### What pressure brings the lattice parameter b of TiNiSi4 (F222) to a target value

Here the goal is a lattice parameter b of 7.77 Å for TiNiSi4 (F222), within 0.01 Å, and the setting to vary is pressure. All runs use PBEsol in VASP. Keep in mind that calculations could only be done for 0, 5, 10 and 20 GPa.

A first run at 0 GPa yields 7.87 Å.

So far the result is too high, and pressure usually shortens the lattice parameters. That points to 5 GPa, and running it gave 7.78 Å. That is within tolerance of the target, so the search stops here.